The task is to find the pressure at which the volume per atom of Si5Ge (Imm2) reaches 19.6 Å³, within 0.1 Å³. We answer it with PBEsol calculations in VASP. Here the available settings are 0, 2, 4, 6 and 8 GPa, and results exist for no others.

We begin at 6 GPa and obtain 19.3 Å³.

We know that pressure lowers the volume per atom. With the value so far too low, this tells us to continue with 2 GPa, and that run yields 20.0 Å³.

Taking the last two runs as points on a straight line puts the target at roughly 4.3 GPa. Running at 4 GPa, as near to that as the settings allow, gives 19.6 Å³.

Since this lies within the tolerance of the target value, we stop here, having made three runs in total.